### Setting the mean nearest-neighbour distance of TiWO4 (Cmmm) by biaxial strain in the (100) plane

The goal is the biaxial strain in the (100) plane at which TiWO4 (Cmmm) has a mean nearest-neighbour distance of 1.966 Å, to within 0.001 Å. Each run uses PET-OMAD-S in UPET. The choice of setting is limited to -1.5, -1, -0.5 and 0 %.

We start at 0 % and get 1.972 Å. Current value: too high. Because stretching a crystal usually moves its atoms apart, we move to -1 %. Result: 1.960 Å.

A straight line through the last two runs reaches the target near -0.50 %. The nearest available setting is -0.5 %, which gives 1.966 Å. This is within the tolerance. The search ends.